The question addressed was which of 11 crystals that contain arsenic would have an effective hole mass of 0.14 mₑ with a tolerance of 0.01 mₑ. Calculations with PBEsol in GPAW were performed on one candidate at a time.

The table below gives the minimum direct gap of every candidate, as known from previous calculations.

```
candidate    structure  minimum direct gap (eV)
Ga2AsP              Cm                     0.95
Al4AsP3           Amm2                     1.31
Al2InAsP2           Cm                     1.59
Al8AsP7           Pmm2                     1.36
AlGaSbAs    I2_12_12_1                     0.73
Al3Ga4As7           P1                     1.03
BaInAs            P3m1                     0.77
Al2Ga2AsP3        Amm2                     1.38
CaZn2As2         P-3m1                     0.45
AlAs              Pa-3                     0.34
Al2SbAs          F-43m                     0.51
```

Among crystals that contain arsenic, a larger minimum direct gap had been found mostly to go with a larger effective hole mass in earlier results. The search made use of this trend. Starting with AlAs, the calculation gave 0.11 mₑ. To raise the result, a candidate with a larger minimum direct gap was selected, namely Al2SbAs (0.51 eV). It gave 0.19 mₑ. By a linear estimate from the two latest results, the target corresponds to a minimum direct gap of about 0.40 eV. The closest remaining candidate, CaZn2As2 at 0.45 eV, yielded 0.15 mₑ. This crystal matched the target of 0.14 mₑ, and the search ended after three runs.